Using r2SCAN in the unnamed code, we search for the biaxial strain in the (001) plane that gives PbTiO3 (P4mm) an electronic permittivity of 6.247, within a tolerance of 0.020. Calculations can be done at -2, -1, 0, +1 and +2 % and at no other settings.

At 0 %, the first result is 5.937.

The value is too low, and one run alone does not show the direction, so we add a run at +2 %. Result: 6.238. That meets the target, so we stop after two runs.